## Searching over biaxial strain in the (11-20) plane for a target in-plane stress in WMo6C7 (P-6m2)

Using r2SCAN in VASP, I searched for the biaxial strain in the (11-20) plane that brings the in-plane stress of WMo6C7 (P-6m2) to 13.297 GPa, within 1.000 GPa. Runs can be done at -1.6, -0.8, +0.8 and +1.6 % and at no other setting.

The first run, at −1.6 %, gave −13.777 GPa.

The value so far is too low. Since more stretching needs more tensile stress, I moved to −0.8 %, which gave −6.654 GPa.

Following a straight line through the last two runs leads to about +1.44 %. The nearest available setting, +1.6 %, gave 12.721 GPa.

Since this lies within the tolerance, no further runs were needed. The search took three runs in total.

Here is the complete list of runs, in the sequence in which I made them:

```
strain (%),in-plane stress (GPa)
-1.6,-13.777
-0.8,-6.654
1.6,12.721
```